Locating the biaxial strain in the (001) plane at which ZrHfO4 (P-4m2) attains a given mean nearest-neighbour distance

A series of PBE calculations in VASP was undertaken to establish the biaxial strain in the (001) plane at which the mean nearest-neighbour distance of ZrHfO4 (P-4m2) lies within 0.0010 Å of 2.0572 Å. The runs are restricted to -2.25, -1.5, -0.75 and 0 %, and no other settings are available.

The initial run was made at 0 % and produced 2.0716 Å. It is established that stretching a crystal usually moves its atoms apart. Given that the value so far is too high, the next setting to examine is -0.75 %, and its result is 2.0642 Å. On a straight-line estimate through the last two results, the target lies at about -1.46 %. The next run was therefore made at -1.5 %, the nearest possible setting, and gave 2.0566 Å. This value agrees with the target of 2.0572 Å within the tolerance, and the search ends here.

The runs described above are listed below in the order in which they were carried out.

```
strain (%)  mean nearest-neighbour distance (Å)
0                                        2.0716
-0.75                                    2.0642
-1.5                                     2.0566
```